**Matching a target density of states near the Fermi level within crystals that contain ruthenium**

The question is which of 12 crystals that contain ruthenium reaches a density of states near the Fermi level of 1.803 states/eV per atom, within 0.040 states/eV per atom. Each candidate is calculated in turn, with PBE in GPAW 26.7.0. The candidates, with their known mean atomic mass:

| candidate | structure | mean atomic mass (u) |
|---|---|---|
| AlInCoRu | P4mm | 75.5 |
| RuRe | CsCl type | 143.6 |
| Ta3NbRu4 | I4/mmm | 130.0 |
| La2AlRuO6 | C2/m | 50.2 |
| TaRu | CsCl type | 141.0 |
| TaCu2Ru | P4/mmm | 102.3 |
| LiCrRu2 | Heusler | 65.3 |
| Al3Ru2W3 | Pmm2 | 104.3 |
| MnCo2RuGe2 | P-3m1 | 69.9 |
| Zr2Ni2PtRuSi4 | C222 | 70.8 |
| NiRu2Si6 | P-3m1 | 47.7 |
| Fe2PdRu | P4/mmm | 79.8 |

The choice uses a trend seen before in crystals that contain ruthenium. Crystals of this kind with a higher mean atomic mass mostly have a higher density of states near the Fermi level. The search starts with NiRu2Si6. Result: 0.416 states/eV per atom. Too low. So the next candidate has a higher mean atomic mass. This is RuRe, at 143.6 u. Result: 1.788 states/eV per atom. This crystal meets the target. The search is complete.